There are 13 crystals of four elements to choose from. We want one whose bulk modulus is 144.6 GPa, to within 6.0 GPa. The bulk modulus is calculated for each candidate in turn, with VASP 6.6.1 at the PBEsol level. The formation energy of every candidate is already known from earlier calculations. Here they are.

| candidate | formation energy (eV/atom) |
|---|---|
| Sr2ZrPdO6 (Fm-3m) | −2.49 |
| Ca2AuBrO2 (R-3m) | −2.13 |
| CaTaNO2 (P4/mmm) | −2.38 |
| Al3SbAs3P (Pm) | −0.20 |
| K2Mg2SbP (P4mm) | −0.60 |
| Cd2HgSeS2 (P3m1) | −0.44 |
| Al3GaSb2As2 (Pm) | −0.23 |
| Pb4TeSe2S (I4/mmm) | −0.47 |
| AlGa2PN2 (I-4m2) | −0.64 |
| ScAl3Ga2N6 (C2/m) | −1.07 |
| Ba2VSbO6 (P4/mmm) | −2.42 |
| Cd2Hg2SeS3 (P3m1) | −0.38 |
| Ga2InAsP2 (Imm2) | −0.30 |

Among crystals of four elements, a higher formation energy mostly goes with a lower bulk modulus. This comes from earlier results. It helps us pick the next candidate. Candidate 1 is Ba2VSbO6. It gives 152.2 GPa. This is too high. So we pick a crystal with a higher formation energy: CaTaNO2, at −2.38 eV/atom. It gives 213.2 GPa. CaTaNO2 went the wrong way. The formation energy alone does not decide the outcome. Since the value is too high, we look for a higher formation energy. ScAl3Ga2N6 has −1.07 eV/atom. It gives 239.3 GPa. The rule of thumb fails for ScAl3Ga2N6. Its result moved away from the target, so the formation energy is not the whole story. Since the value is too high, we look for a higher formation energy. Al3GaSb2As2 has −0.23 eV/atom. It gives 60.9 GPa. Below target. The next choice is AlGa2PN2, with a lower formation energy of −0.64 eV/atom. Its result is 142.9 GPa. The result is close enough to the target. So this crystal is the one we wanted.